# What biaxial strain in its plane gives WSeS (single layer) the wanted minimum direct gap

I search for the biaxial strain in its plane that gives WSeS (single layer) a minimum direct gap of 1.85 eV (tolerance 0.03 eV), calculating with r2SCAN+SOC in VASP. The settings available to me are -2, -1, 0, +1 and +2 %, and no others.

I start at 0 %, which gives 1.54 eV. The value is below the target, but one point is not enough to know which way to go. At +2 % I get 1.29 eV. The linear estimate from the last two runs is about −2.5 %. Nearest setting available: −2 %. Result: 1.83 eV. The run at −2 % gives 1.83 eV, which meets the target. I stop here after three runs.